Task: find the strain along [11-20] under uniaxial stress that gives MgTe (wurtzite) a band gap of 3.377 eV, within 0.006 eV. The answer comes from HLE16 calculations done in VASP 6.6.1. The crystal structures were relaxed beforehand with r2SCAN. The search is limited to the settings -3, -2, -1 and 0 %, since runs are possible there and nowhere else.

The search starts at 0 %. The result is 3.410 eV.

An end setting was tried first, and the value it gave lies above the target. The remaining candidates are therefore all on one side. -1 % is next and yields 3.389 eV.

A straight line through the last two points crosses the target at about -1.6 %. Of the available settings, -2 % is nearest. It gives 3.359 eV.

The target of 3.377 eV falls between two neighbouring settings, -2 % and -1 %. Neither result is close enough. The closer of the two is -1 %, which gives 3.389 eV. Drawing a straight line between the results, the target corresponds to about -1.4 %.